**Identifying a crystal with a given maximum zone-centre phonon frequency without LO shift among crystals that contain titanium**

Which of 9 crystals that contain titanium has a maximum zone-centre phonon frequency without LO shift of 398.7 cm⁻¹, within 20.0 cm⁻¹? The maximum zone-centre phonon frequency without LO shift is calculated for one candidate at a time with PET-OMat-S in UPET.

The table below lists the known mean atomic mass of every candidate.

| candidate | mean atomic mass (u) |
|---|---|
| TiMo3N4 (Pm-3m) | 49 |
| Ti3CoNi4Si4 (Pm) | 46 |
| Ti3NbN4 (Pm-3m) | 37 |
| HfTiSi (P4/nmm) | 85 |
| Ti2SnPbO6 (Fm-3m) | 52 |
| TiNbCN (I4_1md) | 42 |
| TiMnRhGe (F-43m) | 70 |
| Ti3AlCu2 (P4/mmm) | 50 |
| Ti3Ag5 (P4/mmm) | 85 |

Earlier results for crystals that contain titanium show a tendency for the maximum zone-centre phonon frequency without LO shift to be lower when the mean atomic mass is higher. This is used to guide the selection.

Starting with Ti3AlCu2, we obtain a maximum zone-centre phonon frequency without LO shift of 313.8 cm⁻¹. With the result below the target, we continue with Ti3CoNi4Si4, whose mean atomic mass is lower at 46 u. It gives 446.8 cm⁻¹. The last two results define a straight line that reaches the target at a mean atomic mass of about 47 u. The nearest candidate still available is TiMo3N4, with 49 u, and its result is 403.8 cm⁻¹. This crystal is therefore the one that was sought, and the search ends after three runs.